### Search among crystals of space group Cm for a given estimated Vickers hardness

A search is made among 11 crystals of space group Cm for an estimated Vickers hardness of 4.45 GPa, within 0.40 GPa. One candidate at a time is calculated, with PET-MAD-S 1.6 in UPET.

Earlier calculations give the following values of formation energy for the candidates.

\begin{tabular}{lr}
\hline
candidate & formation energy (eV/atom) \\
\hline
Al3In2Sb2As3 & -0.3756 \\
Al8GaInSb10 & -0.2539 \\
Ga4SbAsP2 & -0.3782 \\
Ga5AsN4 & -0.4413 \\
Ga2In3As2P3 & -0.3967 \\
In6Sb2As2PN & -0.1643 \\
Ga5In2As7 & -0.4129 \\
Al5InAs3P3 & -0.6068 \\
AlGa5N6 & -0.8386 \\
GaIn2As2P & -0.3972 \\
Al2Ga4SbAs3P2 & -0.4442 \\
\hline
\end{tabular}

Earlier results for crystals of space group Cm show that those with a higher formation energy mostly have a lower estimated Vickers hardness. This was used to guide the choice.

First candidate: Ga4SbAsP2. Result: 6.13 GPa.

Too high. Next comes Al8GaInSb10, whose formation energy is higher (−0.2539 eV/atom). Result: 3.90 GPa.

To bring the result up, Al3In2Sb2As3 is calculated next, with a lower formation energy of −0.3756 eV/atom. It gives 4.29 GPa.

This crystal meets the target. The search was completed in three runs.